The aim is to find the biaxial strain in its plane that brings the mean nearest-neighbour distance of WPCl (single layer) to 2.463 Å, with a tolerance of 0.002 Å. Runs were done with PBEsol in VASP. Calculations can be carried out at 0, +1, +2 and +4 % only.

At 0 %, a value of 2.453 Å is obtained.

The value so far is too low. Since stretching a crystal usually moves its atoms apart, the next run uses +2 %, which gives 2.460 Å.

The change was in the right direction but too small, so the next run was made further on, at +4 %. This gives 2.468 Å.

Between the adjacent settings +2 % and +4 %, the result passes through the target of 2.463 Å, but both values miss it by more than the tolerance. The best available setting is therefore +2 %, with 2.460 Å. A linear estimate puts the crossing at about +2.8 %.